**NaLi7O4 (P-43m): mean nearest-neighbour distance against shear strain between [110] and [001]**

Question: at which shear strain between [110] and [001] does the mean nearest-neighbour distance of NaLi7O4 (P-43m) reach 2.033 Å, within 0.002 Å? Calculations with PBE in VASP 6.6.1 answer it. Calculations can be done at 0, +1.5, +3 and +4.5 % and at no other settings.

Starting at 0 % gives 2.039 Å.

Because the first run already sits at the end of the available range and its result is too high, the search continues on the one remaining side with +1.5 %, which yields 2.029 Å.

The search ends without a match. Of 0 % and +1.5 %, whose results enclose the target 2.033 Å, +1.5 % is closer with 2.029 Å, but still outside tolerance. A linear estimate places the target at about +0.9 %.